**Target band gap of CaMgH4 (P2_1/m) via control of biaxial strain in the (010) plane**

The question is at which biaxial strain in the (010) plane the band gap of CaMgH4 (P2_1/m) equals 2.163 eV, to within 0.007 eV. It is answered by WC calculations carried out in GPAW. Structures used in these calculations had been relaxed with PBE. Runs are available only at the following settings: -2.25, -1.5, -0.75 and 0 %.

The first run is made at 0 % and gives 2.215 eV.

Run 1 was made at an extreme setting, and its result was too high. The search therefore continues on one side only, with -0.75 %. Result: 2.165 eV. The tolerance is met. No further runs are made.